The question here is which thickness of a film with (110) faces gives BAs (zinc blende) an ionisation energy of 5.39 eV, to within 0.01 eV. Calculations with LDA, run in CP2K 2026.2, are used to answer it. The possible settings for a run are limited to 6.8, 11.8, 16.9 and 22 Å, so the answer has to be found among these values.

A first calculation at 22 Å returns 5.20 eV.

The starting setting was the most extreme one available, and the value it produced was too low. It follows that the answer must lie among the settings on one side only. The next step therefore takes 11.8 Å, with the result 5.26 eV.

The change was in the right sense but too small. A run further along, at 6.8 Å, returns 5.39 eV.

That is within the tolerance, and no further run is needed.